Which of 15 crystals of the Cu3Au type has an elastic constant C12 of 130.59 GPa, within 7.00 GPa? The elastic constant C12 is calculated for one candidate at a time, with PET-OMAD-S in UPET 0.3.1.

Earlier calculations give the mean nearest-neighbour distance for each candidate, as shown below.

```
candidate  mean nearest-neighbour distance (Å)
HgPd3                                     2.81
Ag3As                                     2.89
TaIr3                                     2.75
LaHg3                                     3.31
Mg3Bi                                     3.23
LiGa3                                     2.82
TaRu3                                     2.72
InPt3                                     2.82
Sc3In                                     3.15
BaBi3                                     3.58
LuPd3                                     2.84
Mg3Sn                                     3.13
Ni3Pb                                     2.65
HfRh3                                     2.75
ZnAg3                                     2.82
```

Among crystals of the Cu3Au type, a larger mean nearest-neighbour distance has mostly been found together with a lower elastic constant C12 in earlier results. The search makes use of this.

The search opens with BaBi3. Its elastic constant C12 is 35.96 GPa.

Too low. We move to a smaller mean nearest-neighbour distance and take Mg3Bi, whose mean nearest-neighbour distance is 3.23 Å. The result is 34.04 GPa.

This departs from the rule of thumb: Mg3Bi lies further from the target. The mean nearest-neighbour distance is thus not the only factor, and the search proceeds. Since the value lies below the target, LuPd3 follows, with its smaller mean nearest-neighbour distance of 2.84 Å. It yields 124.77 GPa.

Since this is within the tolerance, this crystal is the one that was looked for.